The task is to find, among 11 crystals that contain tin, one with a shear modulus of 73 GPa, within 3 GPa. Candidates are calculated one by one with PET-OMAD-S in UPET. The mean nearest-neighbour distance of every candidate has been calculated before. These values appear in the table.

| candidate | mean nearest-neighbour distance (Å) |
|---|---|
| SnO2 (Pa-3) | 2.09 |
| ZnSnAs2 (I-42d) | 2.49 |
| TiAl3WSn (Fdd2) | 2.67 |
| Sn2Pb2TeSe3 (P4/mmm) | 3.06 |
| Ca3SnS (Pm-3m) | 2.84 |
| Ge5Sn7 (Pmm2) | 2.65 |
| Sn3TeSe2 (P-3m1) | 3.01 |
| Si7Sn5 (P3m1) | 2.48 |
| Si2GeSnO8 (Cmmm) | 1.82 |
| LaYSn6 (Fm-3m) | 3.32 |
| ZrSnO3 (cubic perovskite) | 2.23 |

Earlier work on crystals that contain tin links mean nearest-neighbour distance to shear modulus. A larger mean nearest-neighbour distance mostly comes with a lower shear modulus. The choice of candidates follows this. We start with TiAl3WSn, which gives 47 GPa. The value falls short. A smaller mean nearest-neighbour distance should help, so ZnSnAs2 (2.49 Å) is next. It gives 29 GPa. The result for ZnSnAs2 moved away from the target, against the rule of thumb. So the mean nearest-neighbour distance is not all that counts. The search continues. Since the result is too low, the next choice is Si2GeSnO8, with a smaller mean nearest-neighbour distance of 1.82 Å. The calculation gives 143 GPa. Drawing a straight line through the last two points gives a mean nearest-neighbour distance near 2.23 Å. ZrSnO3, at 2.23 Å, is the nearest remaining choice. It yields 72 GPa. ZrSnO3 meets the target with 72 GPa. That took four runs.